Using SIESTA 5.4.2 with LDA, we search for the biaxial strain in the (001) plane at which Nb2O5 (C2/m) reaches a minimum direct gap of 2.188 eV, within 0.005 eV. These calculations start from structures that had been relaxed with HSE06, not with the method used for the values themselves. Calculations are available only at the following settings: -3.6, -2.4, -1.2 and 0 %.

Our starting point is 0 %, which gives 2.087 eV. Since the first run already sat at one end of the range of settings and its value was too low, the remaining candidates all lie on one side of it. Of these, −2.4 % comes next, and it gives 2.150 eV.

If we draw a straight line through the last two results, it meets the target near −3.8 %. We run at −3.6 %, the closest setting available, and obtain 2.185 eV. The search therefore ends after three runs, since the result is within the tolerance.